Let's find which biaxial strain in the (010) plane brings the volume per atom of SrZr2PbO6 (Pmm2) to 14.94 Å³, within 0.03 Å³. The calculations use PBE in GPAW. We can only run the calculation at a fixed set of settings, namely -1.6, -0.8, 0, +0.8 and +1.6 %.

At 0 %, the first calculation comes out at 14.72 Å³. The value so far is too low. We know that stretching a crystal usually gives it more volume, so the next setting should lie on the side that corrects this. That points to +0.8 %, which gives 14.88 Å³. We moved in the right direction but fell short, so the next run is further on, at +1.6 %, giving 15.04 Å³. Here we run out of settings. The target, 14.94 Å³, falls between the results for +0.8 % and +1.6 %, which sit next to each other in the list, yet both miss the tolerance. The nearest is +0.8 % with 14.88 Å³, and a linear estimate between them puts the target at roughly +1.10 %.